LaAlO3 (cubic perovskite): the biaxial strain in the (001) plane is sought at which the density equals 6.618 g/cm³ within 0.020 g/cm³. Runs use optB86b-vdW in VASP 6.6.1. Runs are available only at -2, -1, 0, +1 and +2 %.

Starting at 0 %, the calculation gives 6.523 g/cm³. The result so far is too low, and stretching a crystal usually lowers its density. This points to −1 %, which gives 6.606 g/cm³. This is within tolerance. The search ends.